This section shows how to search a set of 11 crystals of space group P3m1 that contain phosphorus for a density of 4.358 g/cm³, within 0.080 g/cm³. The density of each candidate is calculated in turn with r2SCAN in the unnamed code. Before we begin, we collect the known values of mean atomic mass for all candidates in a table.

| candidate | mean atomic mass (u) |
|---|---|
| Ga6AsP5 | 54.01 |
| AlB2SbP2 | 38.72 |
| Al2PN | 24.74 |
| AlGa2P3 | 43.23 |
| Ga6SbAs3P2 | 68.90 |
| AlGaBiP | 84.16 |
| In6SbAs3P2 | 91.45 |
| AlIn5As2P4 | 72.90 |
| In6SbAs4P | 95.11 |
| Ga4SbAs2P | 72.68 |
| In6SbP5 | 80.46 |

Among crystals of space group P3m1 that contain phosphorus, a higher mean atomic mass has mostly gone together with a higher density in earlier results. This helps us decide which candidate to try next.

Our starting candidate is Al2PN, whose density is found to be 2.741 g/cm³. Because this is too low, the next run is for Ga6SbAs3P2, a crystal with a higher mean atomic mass (68.90 u). It yields 5.006 g/cm³. The last two results define a straight line, which reaches the target at a mean atomic mass of approximately 56.27 u. The remaining candidate nearest to this is Ga6AsP5, with 54.01 u, and it gives 4.343 g/cm³. This crystal meets the target within the tolerance, which concludes the search.